Among 11 crystals of three elements, the one with a band gap of 0.70 eV, within 0.06 eV, was sought by calculating one candidate after another with PBEsol+D3 in GPAW.

Previous calculations supply the mean nearest-neighbour distance for all candidates, listed in the table that follows.

```json
[
  {"candidate": "MgZnO2", "structure": "P4/mmm", "mean nearest-neighbour distance (Å)": 2.1064},
  {"candidate": "GaBN2", "structure": "P-4m2", "mean nearest-neighbour distance (Å)": 1.7073},
  {"candidate": "GaB5P6", "structure": "P31m", "mean nearest-neighbour distance (Å)": 1.9903},
  {"candidate": "Ga4AsP3", "structure": "P-43m", "mean nearest-neighbour distance (Å)": 2.3777},
  {"candidate": "Al3Sb2As", "structure": "P3m1", "mean nearest-neighbour distance (Å)": 2.5494},
  {"candidate": "LiMgBi", "structure": "half-Heusler", "mean nearest-neighbour distance (Å)": 2.8971},
  {"candidate": "CdSnP2", "structure": "I-42d", "mean nearest-neighbour distance (Å)": 2.5069},
  {"candidate": "CsGeBr3", "structure": "cubic perovskite", "mean nearest-neighbour distance (Å)": 2.9467},
  {"candidate": "AlIn2As3", "structure": "I-4m2", "mean nearest-neighbour distance (Å)": 2.5347},
  {"candidate": "MgHF", "structure": "P4/nmm", "mean nearest-neighbour distance (Å)": 2.0875},
  {"candidate": "Hg2AsI", "structure": "R3m", "mean nearest-neighbour distance (Å)": 2.6605}
]
```

Since earlier results for crystals of three elements mostly pair a larger mean nearest-neighbour distance with a smaller band gap, candidates were chosen with this in mind.

GaBN2 is taken first, and its band gap comes to 2.91 eV.

Being too high, the result leads to LiMgBi, a candidate with a larger mean nearest-neighbour distance of 2.8971 Å. Its calculation gives 0.68 eV.

This is the crystal that was sought, and the search ends here.